## Which of the crystals of three elements has the required effective electron mass

Among 13 crystals of three elements, we want the one whose effective electron mass lies within 0.02 mₑ of 0.75 mₑ. We calculate the effective electron mass for one candidate at a time with r2SCAN, using VASP.

Earlier calculations give the following values of band gap for the candidates:

| candidate | band gap (eV) |
|---|---|
| HfSn3O8 (I-42m) | 2.50 |
| Mg3ZnSe4 (P3m1) | 2.54 |
| Mg2AsI (R3m) | 1.23 |
| ZrSnO4 (C2) | 3.27 |
| AlGaS3 (Cc) | 2.78 |
| Lu3AsSe3 (R3m) | 0.97 |
| Ag2CO3 (P2_1/m) | 0.80 |
| Si7SnC8 (Pm) | 1.89 |
| KInF4 (I-4m2) | 4.85 |
| Y3In2N5 (Immm) | 1.28 |
| MgCd3O4 (Amm2) | 0.72 |
| AlIn5As6 (Cm) | 0.40 |
| Ge2Bi2S5 (Cm) | 0.73 |

We rely on a trend seen earlier for crystals of three elements: where the band gap is larger, the effective electron mass is mostly larger as well. This helps decide which candidate comes next.

Run 1: Si7SnC8, giving 0.35 mₑ. Too low. We move to a crystal with a larger band gap, namely ZrSnO4 (3.27 eV), which gives 0.75 mₑ. That result is within the tolerance, so this crystal is the one sought.